Finding the share of Cl replaced by Br that gives TiCl4 (C2/c) the wanted lattice parameter a

Goal: the share of Cl replaced by Br that brings the lattice parameter a of TiCl4 (C2/c) to 11.9831 Å, within 0.0400 Å. Each run is a calculation with r2SCAN+D3(BJ) in VASP. The setup allows runs at 0, 25, 50, 75 and 100 %, with no settings in between or beyond these.

First run: at 0 %, the value is 11.5407 Å. The starting point was the extreme setting, and the value it produced was too low. Because no setting lies further out, the remaining candidates are all on one side. Running 25 % gives 11.7981 Å.

From the last two runs, a linear estimate gives 43 %. The closest setting available is 50 %, and it gives 11.9987 Å. The target of 11.9831 Å is now met within the tolerance, so the search ends after three runs.

The runs described so far are listed below in the order in which they were done.

\begin{tabular}{lr}
\hline
share replaced (\%) & a (Å) \\
\hline
0 & 11.5407 \\
25 & 11.7981 \\
50 & 11.9987 \\
\hline
\end{tabular}